# Among films with (001) faces that contain oxygen: a crystal with a target electron affinity

For 13 films with (001) faces that contain oxygen, an electron affinity of 2.15 eV is sought, within 0.20 eV. One candidate at a time is calculated, using PBEsol in GPAW 26.7.0. For each candidate, band gap has already been calculated. The results are given in the table.

| candidate | crystal structure | film | band gap (eV) |
|---|---|---|---|
| AgAsO2(001) | C2 | 18.9 Å | 2.23 |
| TaAlO4(001) | P2/c | 4.9 Å | 2.71 |
| Ti3SO5(001) | – | 14 Å, S at the surface | 1.95 |
| GeO2(001) | – | 7 Å, Ge at the surface | 0.57 |
| YNbO4(001) | P2_1 | 5.3 Å | 2.37 |
| Ta2ZnO6(001) | C2 | 17.5 Å | 3.88 |
| Ge2SnO6(001) | C2/c | 10.6 Å | 1.21 |
| Hf3Se2O4(001) | – | 8 Å, Se at the surface | 0.90 |
| Ti3O5(001) | Cmcm | 5.0 Å | 0.77 |
| SrZrO3(001) | Pnma | 11.5 Å | 3.78 |
| ScInO3(001) | C2/m | 13.1 Å | 2.76 |
| Bi2O3(001) | P-42_1c | 11.1 Å | 1.77 |
| Al2O3(001) | C2/m | 16.4 Å | 2.80 |

The choice is guided by earlier results for films with (001) faces that contain oxygen. In these, a larger band gap mostly went with a smaller electron affinity.

For AgAsO2(001), taken first, an electron affinity of 2.95 eV is found.

The result is too high. A larger band gap is therefore sought. Al2O3(001) is chosen (2.80 eV), and it gives 3.85 eV.

For Al2O3(001), the value moved the wrong way. The band gap is therefore not the only factor. The search goes on. Since the result is above the target, a crystal with a larger band gap comes next. Ta2ZnO6(001), at 3.88 eV, gives 2.18 eV.

With this crystal, the search is complete after three runs.